Among 14 crystals of space group P4/mmm, the aim is one with an effective hole mass of 0.72 mₑ, within 0.04 mₑ. Candidates are calculated one after another with PBE in FLEUR. The crystal structures had been relaxed with PBEsol before these calculations.

Below is the band gap of each candidate, taken from earlier calculations.

```
candidate	band gap (eV)
CsSnBrCl2	0.33
NaLiH2	3.72
CsTlGe2Cl6	0.60
Y2ScAlO6	2.44
Cs2BrCl	4.89
YAlN2	0.50
Tl2IBr	1.59
Li2TaNbO6	1.66
Sc2AlInN4	0.86
Ca2SeS	2.11
CsPbBrCl2	1.63
LuBi2ClO4	1.26
CaMgS2	2.20
CsRbGe2Cl6	0.62
```

Among crystals of space group P4/mmm, a larger band gap has mostly gone with a larger effective hole mass in earlier results. That guided the choice here.

First candidate: CsSnBrCl2, giving 0.05 mₑ. That is too low, so the next candidate has a larger band gap: Ca2SeS, at 2.11 eV. It gives 0.43 mₑ. The last two results give a linear estimate of about 3.47 eV for the band gap. Among the remaining candidates, NaLiH2 is nearest at 3.72 eV. It gives 0.69 mₑ. This is the crystal in question. The search is finished after three runs.